Crystals with the rock-salt structure with a given lattice parameter a

Which of 16 crystals with the rock-salt structure has a lattice parameter a of 5.176 Å, within 0.080 Å? The lattice parameter a is calculated for one candidate at a time with PBE+D3(BJ) in VASP.

For each candidate the mean atomic mass is known beforehand:

| candidate | mean atomic mass (u) |
|---|---|
| HfN | 96 |
| TiN | 31 |
| CsH | 67 |
| ZrN | 53 |
| CaSe | 60 |
| SnTe | 123 |
| TaC | 96 |
| TlF | 112 |
| ScS | 39 |
| YAs | 82 |
| LiF | 13 |
| HgS | 116 |
| CdO | 64 |
| CdS | 72 |
| InTe | 121 |
| LaS | 85 |

Candidates are selected according to a trend among crystals with the rock-salt structure: earlier results show that a higher mean atomic mass mostly goes with a larger lattice parameter a.

The first calculation, of CdS, yields 5.431 Å. Too high, so the search turns to a lower mean atomic mass, choosing CaSe (60 u), which gives 5.877 Å. CaSe moves the result away from the target, so more than mean atomic mass matters. To lower the result, ScS, with a lower mean atomic mass of 39 u, is calculated next: 5.153 Å. The search ends here, as this crystal fulfils the requirement.